## Selecting a crystal from crystals of space group I4/mcm by its volume per atom

In this section I try to find which of 11 crystals of space group I4/mcm has a volume per atom of 16.9 Å³ to within 0.2 Å³, calculating the volume per atom of one candidate after another with PBE+U in VASP.

The mean atomic mass of every candidate is already known and is listed in the table below.

```json
[
  {"candidate": "CaMnF4", "mean atomic mass (u)": 28.50},
  {"candidate": "EuFe4Co5Ge4", "mean atomic mass (u)": 68.61},
  {"candidate": "MnInF4", "mean atomic mass (u)": 40.96},
  {"candidate": "Sr3NiO4F", "mean atomic mass (u)": 44.95},
  {"candidate": "EuCu9Sn4", "mean atomic mass (u)": 85.62},
  {"candidate": "SrCoF4", "mean atomic mass (u)": 37.09},
  {"candidate": "SrLa2CoO5", "mean atomic mass (u)": 56.04},
  {"candidate": "Eu4DyInTl2", "mean atomic mass (u)": 161.74},
  {"candidate": "CsFe2F7", "mean atomic mass (u)": 37.76},
  {"candidate": "Ca3FeO4F", "mean atomic mass (u)": 28.79},
  {"candidate": "FePtF4", "mean atomic mass (u)": 54.49}
]
```

Previous results for crystals of space group I4/mcm reveal a tendency for a higher mean atomic mass to accompany a larger volume per atom, and the candidates were chosen with this in mind.

The first candidate is EuFe4Co5Ge4, whose volume per atom comes out as 13.7 Å³. This is too low, so the next candidate should have a higher mean atomic mass: EuCu9Sn4, with a mean atomic mass of 85.62 u, which gives 17.0 Å³. Since this result lies within the tolerance, this crystal is the one being looked for, and the search was complete after two runs.